**Which of the films that contain sulfur has the wanted work function?**

The task is to find which of 10 films that contain sulfur has a work function of 3.92 eV, within 0.10 eV. For this, the work function of one candidate after another is calculated with PBE, using VASP 6.6.1.

The mean nearest-neighbour distance of each candidate is known from earlier calculations and is listed in the following table.

```
candidate        crystal structure    film  mean nearest-neighbour distance (Å)
Ni2SeS(11-20)                P-6m2   3.6 Å                                 2.25
HoS(110)                 rock salt   3.9 Å                                 2.66
CaMg2Sn2S5(100)             I4/mmm   6.0 Å                                 2.64
TiS(10-10)               NiAs type   8.5 Å                                 2.40
NiSbS(001)                   P2_13  11.9 Å                                 2.39
Pb2SeS(11-20)                 R-3m   6.5 Å                                 2.94
InAgS2(11-20)                 R-3m   5.7 Å                                 2.54
NiPt3S4(110)                  Pmmm   6.0 Å                                 2.23
YS(001)                  rock salt   8.3 Å                                 2.68
CoSbS(100)                  Pmn2_1   7.3 Å                                 2.24
```

The choice of candidates can be guided by earlier results for films that contain sulfur. In those, the work function was mostly smaller when the mean nearest-neighbour distance was larger.

To begin with, the work function of CoSbS(100) is calculated. It is 4.79 eV. A larger mean nearest-neighbour distance should bring the value down, so TiS(10-10) is chosen, with 2.40 Å. Its result is 3.88 eV. This result lies within the tolerance, and the search among the crystals is stopped here after two runs.